Using FLEUR with PBE, we search for the biaxial strain in the (001) plane at which the band gap of La2TeO2 (I4/mmm) equals 1.98 eV within 0.01 eV. The geometries come from an earlier relaxation with PBEsol. The runs are restricted to 0, +1.5, +3 and +4.5 %, and no other settings can be used.

We start at 0 %, which gives 2.08 eV. At the extreme setting the value is too high. With no setting further out to try, the search has to continue on the opposite side, and +3 % is the next candidate. Its result is 2.05 eV. The direction was right but the step too short, so we continue to +4.5 %, which gives 1.98 eV. This result is close enough to the target, so no further runs are needed.